**Screening crystals of space group Cmmm for a target band gap**

One by one, 15 crystals of space group Cmmm can be calculated with PBE+D3(BJ) in VASP. The question is which of them has a band gap of 2.74 eV, within 0.10 eV.

Each candidate's formation energy has been calculated before. The values are as follows.

| candidate | formation energy (eV/atom) |
|---|---|
| NbSbH8 | 0.359 |
| BeCdH2F2 | −1.154 |
| TaBiF8 | −2.746 |
| GaCuO2 | −1.101 |
| OsI2Br2 | −0.301 |
| OsI2Cl2 | −0.393 |
| LiGaBr4 | −1.181 |
| TaSbCl8 | −1.075 |
| LiScBr4 | −1.854 |
| LiAlBr4 | −1.407 |
| AuBiH4 | 0.448 |
| OsI2F2 | −0.934 |
| TaAsF8 | −2.547 |
| CdHgH2F2 | −0.670 |
| TiSnF8 | −2.826 |

Among crystals of space group Cmmm, a higher formation energy has mostly gone with a smaller band gap in earlier results, and the search uses this to pick candidates. The first candidate is LiScBr4, with a band gap of 2.07 eV. That is too low, so the next candidate should have a lower formation energy: TaAsF8, at −2.547 eV/atom. It gives 2.75 eV. This crystal meets the target, and the search stops here.